## Matching a target ionisation energy among sheets that contain chlorine

The question is which of 12 sheets that contain chlorine has an ionisation energy of 8.88 eV, within 0.08 eV. To answer it, the ionisation energy is calculated with HSE06@PBE in GPAW, one candidate after the other. Structural relaxation was done beforehand, with PBE+D3(BJ).

Below, the band gap of each candidate is given as found in earlier calculations.

| candidate | form | band gap (eV) |
|---|---|---|
| CdCl2 | 3 layers | 4.943 |
| ZnCl2 | 4 layers | 5.778 |
| CaCdCl4 | single layer | 5.461 |
| Cd2HgCl6 | 2 layers | 4.034 |
| CaMgCl4 | 2 layers | 6.850 |
| CdGeCl6 | single layer | 3.876 |
| YCl3 | 2 layers | 6.414 |
| BiClO | 2 layers | 3.667 |
| LiBiCl4 | 2 layers | 3.799 |
| Re3S4Cl | 2 layers | 2.097 |
| ZrCl2 | 3 layers | 1.397 |
| Bi2BrClO2 | single layer | 3.542 |

The choice here is guided by earlier results for sheets that contain chlorine: a larger band gap mostly comes with a higher ionisation energy. First in line is Bi2BrClO2, with a calculated value of 8.01 eV. The result lies below the target. The next candidate therefore has a larger band gap: CdCl2, at 4.943 eV, which gives 8.94 eV. The result is close enough to 8.88 eV, so this crystal is the one the search was looking for.